**Tuning the lattice parameter b of H5C9Cl (P-1) by pressure**

Using rVV10 in VASP, we looked for the pressure at which the lattice parameter b of H5C9Cl (P-1) comes to 8.1143 Å, allowing a deviation of 0.0200 Å. The available runs are restricted to 0, 2, 4 and 6 GPa, and intermediate settings were not computed.

We started at 4 GPa, which gives 8.1997 Å. So far the result is too high. Because pressure usually shortens the lattice parameters, the search continued with 6 GPa and obtained 8.1159 Å. This is within the tolerance, which ends the search after two runs.